## Screening of crystals of space group P6_3/mmc for a chosen elastic constant C33

Among 13 crystals of space group P6_3/mmc, I searched for one whose elastic constant C33 is 50.5 GPa to within 10.0 GPa. Each candidate was calculated separately with PET-OMat-S in UPET 0.3.1. For each candidate, the volume per atom from earlier calculations is as follows.

| candidate | volume per atom (Å³) |
|---|---|
| V2AlN | 11.805 |
| La2Ge | 28.402 |
| MgVP2 | 16.108 |
| La2Sn | 32.085 |
| Pd2Si | 14.420 |
| La2Pb | 33.193 |
| NaNbS2 | 18.237 |
| Nb2Al3Pt | 15.858 |
| Li2AuP | 15.421 |
| Fe3GeC2 | 9.823 |
| MnAl2Si | 13.806 |
| Mg | 22.764 |
| Li2InPb | 25.607 |

For crystals of space group P6_3/mmc, earlier results show that a larger volume per atom mostly goes with a lower elastic constant C33, and I choose the next candidate on that basis. I began with MgVP2, whose elastic constant C33 I calculated as 153.4 GPa. To bring the value down, I picked Li2InPb, with a larger volume per atom (25.607 Å³), and got 50.0 GPa. This is the crystal the search was meant to find, and no further candidates need checking.